# Tuning the density of Sr2CuO3 (Immm) by share of Sr replaced by Pb

For Sr2CuO3 (Immm), we look for the share of Sr replaced by Pb that gives a density of 5.522 g/cm³ within 0.200 g/cm³. The density is calculated with PBEsol, using the unnamed plane-wave code. Runs can be done at 0, 25, 50, 75 and 100 %, and at no other setting.

At 25 %, the first run gives 6.692 g/cm³.

This is too high. One run does not show which direction to go, so a second run is made at 0 %. It gives 5.596 g/cm³. This lies within the tolerance around the target, and the search is complete after two runs.